Our goal is to find, among 9 crystals of space group R3, a crystal with a minimum direct gap of 1.35 eV, to within 0.06 eV. The minimum direct gap is calculated with r2SCAN in VASP 6.6.1, one candidate at a time. We start from what earlier calculations tell us about the formation energy of each candidate:

| candidate | formation energy (eV/atom) |
|---|---|
| LuAlGa2S6 | -1.16 |
| Cd2Ge2N3Cl3 | -0.31 |
| ScAl2GaS6 | -1.27 |
| Cd3SeS2 | -0.78 |
| CsKPbH6O6 | -1.26 |
| In5BN6 | -0.11 |
| Li7VO6 | -2.25 |
| MgHfCdGeO6 | -2.57 |
| Ga5BN6 | -0.66 |

Earlier results for crystals of space group R3 show that those with a higher formation energy mostly have a smaller minimum direct gap, and we use this to guide the choice.

Starting with In5BN6, the minimum direct gap is 0.47 eV. This is below the target. The next crystal is Cd3SeS2, whose formation energy of -0.78 eV/atom is lower. It gives 1.37 eV. Cd3SeS2 meets the target with 1.37 eV. That took two runs.